Finding the biaxial strain in the (001) plane that gives KTaO3 (cubic perovskite) a target minimum direct gap

Question: at which biaxial strain in the (001) plane does the minimum direct gap of KTaO3 (cubic perovskite) reach 2.710 eV, within 0.003 eV? Calculations with LDA in Quantum ESPRESSO answer it. Relaxation of the structures was done earlier, with PBEsol. Runs are available only at -0.75, 0, +0.75 and +1.5 %.

First run: 0 %, giving 2.701 eV. The value is below the target. With one run the direction is not known, so the second run is at +0.75 %. Result: 2.663 eV.

The value moved the wrong way. Going to the other side, at −0.75 %, gives 2.709 eV. This meets the target. At −0.75 % the value is 2.709 eV. The search took three runs.